The question was which of 11 crystals of space group P4/mmm had a volume per atom of 11.35 Å³, within 0.30 Å³. We calculated the volume per atom one candidate at a time, with PET-MAD-S 1.6 in UPET.

We already had the mean atomic mass of all candidates. Here it is.

| candidate | mean atomic mass (u) |
|---|---|
| SrAlS2F | 39.5 |
| Al3CuRu2 | 57.8 |
| ZnAl | 46.2 |
| CsGeI2Br | 107.8 |
| TiPbSeO2 | 73.2 |
| Al2CoRu | 53.5 |
| BaSrTi2O6 | 41.7 |
| MgCdF4 | 35.5 |
| Zr2TiZn | 73.9 |
| Sr2ScVO6 | 36.7 |
| Li4Cd2CS2 | 36.5 |

Among crystals of space group P4/mmm, a higher mean atomic mass had mostly gone with a larger volume per atom in earlier results. We used this to choose.

The search began with CsGeI2Br, which gave 39.18 Å³. That was too high. So a crystal with a lower mean atomic mass came next: Li4Cd2CS2, with 36.5 u. It gave 15.59 Å³. Above the target. A crystal with a lower mean atomic mass was needed. We took MgCdF4 (35.5 u), which gave 11.51 Å³. That was within the tolerance, so this crystal was the one sought. No more crystals were tried.